Among 12 crystals that contain manganese, we want one with a maximum zone-centre phonon frequency without LO shift of 262.5 cm⁻¹, accepting a deviation of up to 20.0 cm⁻¹. The candidates are run one by one with PET-OMat-S in UPET 0.3.1.

We start from the mean nearest-neighbour distance of each candidate, which earlier calculations provide:

| candidate | structure | mean nearest-neighbour distance (Å) |
|---|---|---|
| Mn2FePt | Pmmm | 2.391 |
| BaCaMn2O6 | Fm-3m | 2.119 |
| CaMnSb2 | I4/mmm | 2.914 |
| La2MnFeO6 | R-3 | 2.095 |
| LuMnCoSi2 | I-4m2 | 2.447 |
| MnSb4 | C2/m | 2.603 |
| Mn2Fe2N | Cmmm | 1.898 |
| V4Mn4N | Imm2 | 2.048 |
| MnAl4HgSe8 | F-43m | 2.575 |
| MnFePdPt | Pmm2 | 2.694 |
| VMnAg5 | Cm | 2.859 |
| Mn4SnN4 | P-43m | 1.968 |

A useful guide comes from earlier results for crystals that contain manganese: where the mean nearest-neighbour distance is larger, the maximum zone-centre phonon frequency without LO shift is mostly lower. The search begins with CaMnSb2, with a maximum zone-centre phonon frequency without LO shift of 206.3 cm⁻¹. The target lies higher, so we went to a crystal with a smaller mean nearest-neighbour distance: VMnAg5, at 2.859 Å, which gives 182.6 cm⁻¹. The result for VMnAg5 moved away from the target, against the rule of thumb, so the mean nearest-neighbour distance is not all that counts. Since the value is too low, we picked MnSb4, which has a smaller mean nearest-neighbour distance of 2.603 Å. The result is 250.3 cm⁻¹. That matches the target of 262.5 cm⁻¹ within the tolerance, and the search ends after three runs.